Calculations with PBEsol, performed in VASP, are used to determine the share of Si replaced by Ge at which HfSiS (P4/nmm) attains a Debye temperature of 445 K, to within 3 K. The set of settings at which calculations were possible is limited to 0, 25, 50, 75 and 100 %.

The search begins at 75 %, where the value obtained is 416 K. This value is too low. Since a single run does not indicate in which direction to proceed, a second calculation is made at 25 %, which yields 447 K. The result is therefore within the tolerance, and the search concludes.